## Selecting from crystals that contain fluorine by band gap

Aim of this series: pick out, from 12 crystals that contain fluorine, a crystal with a band gap of 9.222 eV within 0.400 eV, calculating one candidate at a time with GLLB-SC in GPAW. Before these runs, the structures had been relaxed using PBEsol.

The mean atomic mass of each candidate was already known:

```
candidate  structure  mean atomic mass (u)
Be3CdF8         C2/m                    24
SrPb2F6        P-3m1                    68
BaSrPbF6        P3m1                    61
MgCdF4          Cmmm                    35
ZrHfN2F2       P-4m2                    56
LiF        rock salt                    13
LiAsF6           R-3                    24
SrF2            Pnma                    42
PbF2            Pnma                    82
SrCdSbF       P4/nmm                    85
ZnSn2F6         Immm                    46
IrF3            R-3c                    62
```

Among crystals that contain fluorine, a higher mean atomic mass had mostly gone with a smaller band gap in earlier results. The search was steered by this.

The first crystal calculated was SrCdSbF, with a result of 1.135 eV. Since the value was too low, the next candidate needed a lower mean atomic mass. MgCdF4, at 35 u, was run and gave 7.754 eV. Too low, so a crystal with a lower mean atomic mass was taken next: Be3CdF8 (mean atomic mass 24 u). It gave 9.329 eV. The value fell within the tolerance, so the search ended with this crystal.